**Finding the share of Si replaced by Ge that gives Si (P6_3/mmc) the wanted lattice parameter a**

The task here is to find the share of Si replaced by Ge at which Si (P6_3/mmc) has a lattice parameter a of 3.972 Å, allowing 0.008 Å either way. The calculations use r2SCAN in VASP. I can only run the calculation at the following settings: 0, 12.5, 50, 87.5 and 100 %.

I start with a run at 0 % and obtain 3.829 Å. At the extreme setting I started from, the result was too low. With just one direction left open, 50 % is next, and it gives 3.903 Å. The linear estimate from the last two runs puts the target at about 97 %. The nearest setting I can use is 100 %, and there I get 3.996 Å. From the last two runs, a straight line suggests about 87 %. I take 87.5 %, the nearest available setting, which gives 3.971 Å. The result is close enough to the target, so I end the search after four runs.